We seek the share of In replaced by Ga at which AlIn3P4 (I-42m) has a formation energy of -0.348 eV/atom, within 0.006 eV/atom. The calculations use PBE in SIESTA 5.4.2. The search is limited to the settings 0, 16.7, 66.7, 83.3 and 100 %.

A run at 66.7 % comes first. It returns -0.415 eV/atom. This is too low. One run does not show which way to go. A second run at 100 % gives -0.474 eV/atom. A straight line through the last two runs reaches the target at about 29 %. The nearest available setting is 16.7 %. It gives -0.347 eV/atom. This matches the target of -0.348 eV/atom within the tolerance. The search ends after three runs.